Crystals that contain aluminium screened for entropy at 298 K

Which of 15 crystals that contain aluminium has an entropy at 298 K of 14.17 J/(K·mol of atoms) within 0.50 J/(K·mol of atoms)? Candidates are calculated one after the other with PBEsol in VASP. The mean atomic mass of each candidate is already known and is listed below.

| candidate | mean atomic mass (u) |
|---|---|
| Al2SbAs (R3m) | 62.7 |
| AlIn2Sb3 (I-4m2) | 103.7 |
| SrAl2H2 (P-3m1) | 28.7 |
| AlInAs2 (R3m) | 72.9 |
| SrAl2 (cubic Laves) | 47.2 |
| Al3As2N (I-4m2) | 40.8 |
| Al2CuRh (P4/mmm) | 55.1 |
| Al3As2N (Cmc2_1) | 40.8 |
| Al4RhIr3 (Im-3m) | 98.4 |
| AlCo (CsCl type) | 43.0 |
| AlGaSbP (P3m1) | 62.4 |
| Al3Sb2P (Imm2) | 59.2 |
| AlRh (NiAs type) | 64.9 |
| AlB2P3 (Imm2) | 23.6 |
| AlNiCu (P3m1) | 49.7 |

Earlier results show that entropies at 298 K of crystals that contain aluminium mostly rise with their mean atomic masses. The choice of candidates follows this. Al2CuRh is calculated first and gives 28.30 J/(K·mol of atoms). Above target. Next is AlB2P3, with a lower mean atomic mass (23.6 u). Result: 14.20 J/(K·mol of atoms). This meets the target of 14.17 J/(K·mol of atoms), so the search ends with this crystal after two runs.